Question: at which share of Ti replaced by Hf does the static permittivity of TiO2 (P4_2/mnm) reach 141, within 20? We answer this with PBEsol calculations in VASP 6.6.1. The list of possible settings is fixed: 0, 50, 75 and 100 %. Runs at other settings are not possible.

The first run, at 100 %, gives 26.

Run one sat at the edge of the available settings. The value it gave was too low. So the search can only move one way from here. Next up is 50 %, which gives 142.

This matches 141 within the tolerance. No further runs are needed.